Finding which of the 12 crystals of space group Pmc2_1 has a volume per atom of 15.258 Å³, within 0.600 Å³, meant calculating the candidates one after the other, which I did with PET-MAD-S 1.6 in UPET. The mean atomic mass was known beforehand for all candidates, and I have listed it in the table below.

| candidate | mean atomic mass (u) |
|---|---|
| MgZnS2 | 38 |
| Cs2HgTeS | 125 |
| TaSbO5 | 55 |
| Cd2SeS | 84 |
| LaTiSi2 | 61 |
| ZrTa3Si2 | 115 |
| MgZnO2 | 30 |
| ZnInNO | 53 |
| HfVB2 | 63 |
| YHfCoNi | 96 |
| FeNiB2 | 34 |
| Mo2AsP | 74 |

Since earlier results for crystals of space group Pmc2_1 show that a higher mean atomic mass mostly comes with a larger volume per atom, I let this guide the choice.

To begin with I took HfVB2, which gave 11.021 Å³. This was too low, which called for a higher mean atomic mass. I chose Mo2AsP at 74 u, and the result was 15.461 Å³. That makes this crystal the one being looked for, and the search stops here.